Adjusting the biaxial strain in the (001) plane to obtain a chosen electronic permittivity for BaTiO3 (P4mm)

At which biaxial strain in the (001) plane does the electronic permittivity of BaTiO3 (P4mm) come to 6.078, within 0.010? This question is answered here with PBEsol calculations in VASP. Only the settings -1, -0.5, 0, +0.5 and +1 % were available for the runs.

I started with a run at 0 %, which gives 6.207.
The result is above the target, but with only one run it is not clear in which direction to change the setting, so I ran a second calculation at -1 %, giving 6.076.
That is within the tolerance, so this run concluded the search.